The task is to find, among 10 films that contain titanium, a crystal with an ionisation energy of 4.25 eV, to within 0.10 eV. Each candidate is calculated separately with PBE in VASP.

Earlier calculations give the mean nearest-neighbour distance of each candidate. The table below lists these values.

\begin{tabular}{lrrr}
\hline
candidate & crystal structure & film & mean nearest-neighbour distance (Å) \\
\hline
TiHgN2(11-20) & P3m1 & 5.1 Å & 1.897 \\
TiPtGe(110) & half-Heusler & 4.2 Å & 2.481 \\
LuTiClO3(100) & C2/m & 4.8 Å & 2.040 \\
TiNiSi(110) & half-Heusler & 3.9 Å & 2.286 \\
TiTl2As2S6(10-10) & P-3 & 11.4 Å & 2.417 \\
TiGe2O6(001) & C2 & 5.9 Å & 1.715 \\
ZrTiO4(001) & P2\_1 & 10.3 Å & 1.973 \\
CaTi2O5(010) & Pmmn & 17.6 Å & 1.889 \\
TiGeO4(100) & Cmmm & 9.7 Å & 1.877 \\
TiS2(001) & Fd-3m & 9.8 Å & 2.340 \\
\hline
\end{tabular}

In earlier results for films that contain titanium, crystals with a larger mean nearest-neighbour distance mostly show a lower ionisation energy. The choice of candidate follows this trend.

First in line is CaTi2O5(010). The calculated ionisation energy is 6.68 eV.

We are above the target, so the next crystal should have a larger mean nearest-neighbour distance. TiS2(001) fits, with 2.340 Å, and gives 5.94 eV.

Too high. To bring the value down, we move to a larger mean nearest-neighbour distance. The next candidate is TiPtGe(110) with 2.481 Å, and it gives 4.28 eV.

That is close enough to 4.25 eV, and the search ends with this crystal.